The target is a mean nearest-neighbour distance of 2.5566 Å, within 0.0200 Å, among 9 crystals that contain tantalum. Each candidate is calculated in turn with AM05, using SIESTA 5.4.2.

The table lists the candidates with their known mean atomic masses.

```
candidate	structure	mean atomic mass (u)
Rb2KTa3O9	P3m1	60
TaAg	Cmmm	144
TaNb2CN2	Cm	68
TaP4	P4/mmm	61
ZrTaSi	Pnma	100
Ti3TaZn2Si2	Fmm2	64
TiTaSiGe	Pmm2	82
HfTaSi	Pnma	129
TiTaSi	Pnma	86
```

The choice is guided by earlier results for crystals that contain tantalum: those with a higher mean atomic mass mostly have a larger mean nearest-neighbour distance.

1. TaAg comes first. Its mean nearest-neighbour distance is 2.7236 Å.
2. Too high a value calls for a lower mean atomic mass. The candidate HfTaSi, with 129 u, is calculated next and gives 2.6249 Å.
3. Since the result exceeds the target, ZrTaSi follows, its mean atomic mass being lower at 100 u. The result is 2.6412 Å.
4. The rule of thumb fails for ZrTaSi, whose result moved away from the target. The search continues with this in mind, as mean atomic mass is not all that matters. With the result too high, TiTaSi is chosen for its lower mean atomic mass of 86 u. It returns 2.5641 Å.

This is the crystal the search was looking for, found after four runs.